The task was to find the biaxial strain in the (0001) plane at which the minimum direct gap of ZnS (P6_3mc) reached 1.779 eV, within 0.020 eV. This was answered with calculations using PBEsol in GPAW 26.7.0. Only the settings 0, +1.2, +2.4 and +3.6 % were accessible to the calculations.

Starting at 0 %, the calculation returned 2.122 eV. The opening run sat at one end of the range of settings, and its result was too high. That left settings on one side only, and the run at +2.4 % that followed gave 1.905 eV. Drawing a straight line through the last two results gave about +3.8 % for the target. The run at +3.6 %, the nearest possible setting, gave 1.780 eV. This was close enough to the target, and we stopped the search at that point.

Below, the runs are listed in the order they were made.

<table>
<tr><th>strain (%)</th><th>minimum direct gap (eV)</th></tr>
<tr><td>0</td><td>2.122</td></tr>
<tr><td>2.4</td><td>1.905</td></tr>
<tr><td>3.6</td><td>1.780</td></tr>
</table>